### Screening crystals of three elements for a target formation energy

Which of 11 crystals of three elements has a formation energy of −0.4492 eV/atom within 0.0700 eV/atom? Candidates calculated in turn with SevenNet-0 using SevenNet.

Known mean atomic mass for all candidates:

| candidate | mean atomic mass (u) |
|---|---|
| Ba2Si3Ge (P-1) | 71.92 |
| MnFeCo2 (P4mm) | 57.16 |
| Hg2SeS (R-3m) | 128.05 |
| Ta5NbC6 (P-6) | 89.14 |
| Na3CeF6 (Fm-3m) | 32.31 |
| BeGeN2 (I-42d) | 27.41 |
| MnFe4Ni11 (Cm) | 57.75 |
| Al2GaNi2 (P3m1) | 48.21 |
| GeSnO4 (P2) | 42.56 |
| ZnGa2O4 (spinel) | 38.40 |
| Al5BAs6 (Pmm2) | 49.60 |

Earlier results for crystals of three elements show that a higher mean atomic mass mostly goes with a higher formation energy. This guides the choice of candidates here.

Run 1, Ta5NbC6: formation energy −0.2016 eV/atom. Too high, so the search moves to a lower mean atomic mass. Ba2Si3Ge, with 71.92 u, gives −0.4395 eV/atom. This crystal fits. No further candidates checked.